The question is which biaxial strain in its plane brings the ionisation energy of Hf2TiS6 (single layer) to 6.56 eV, within 0.01 eV. Calculations with PBE in CP2K 2026.2 answer it. The available settings are -1.5, -0.75, 0, +0.75 and +1.5 %. No others can be run.

The search starts at 0 %. The result is 6.43 eV. Too low. A probe at +1.5 % is needed to find the direction. It yields 6.56 eV. This matches the target within the tolerance. The search ends here.